The question is at which strain along [010] under uniaxial stress the transverse strain of Mg2Cu (Fddd) reaches 0.550 %, within 0.050 %. Calculations with r2SCAN in VASP answer it. Calculations are available only at -2, -1, +1 and +2 %, so the answer must be chosen from these settings.

The first run, at +1 %, gives -0.205 %. Because a crystal that is stretched in one direction usually shrinks across it, a value that is too low calls for a move to -2 %. That setting gives 0.538 %. The target of 0.550 % is thereby reached within the tolerance, after two runs in total.